## Controlling the density of Cu5AuI6 (P3m1) by biaxial strain in the (11-20) plane

At what biaxial strain in the (11-20) plane does the density of Cu5AuI6 (P3m1) reach 6.346 g/cm³ within 0.010 g/cm³? Runs with PBEsol in GPAW settle this. Calculations are available only at -2, -1, 0, +1 and +2 %, so the answer must be chosen from these settings.

The first run, at 0 %, gives 6.397 g/cm³. Because stretching a crystal usually lowers its density, a value that is too high calls for a move to +2 %. That setting gives 6.285 g/cm³.

A linear estimate places the target at about +0.9 %. At +1 %, the nearest available setting, the result is 6.342 g/cm³. The target is reached at +1 %, where the value is 6.342 g/cm³. In all, three runs were needed.